We want to find the pressure at which MgZnO2 (R3m) has a minimum optical phonon frequency of 105.7 cm⁻¹, give or take 0.6 cm⁻¹. The runs use PBEsol in VASP. We can run the calculation at 0, 2, 4 and 8 GPa, and at no other setting.

The first run, at 4 GPa, gives 110.7 cm⁻¹.

The result lies above the target, but a single run says nothing about the direction. A second run at 8 GPa gives 105.9 cm⁻¹.

Since this is within the tolerance, we stop here.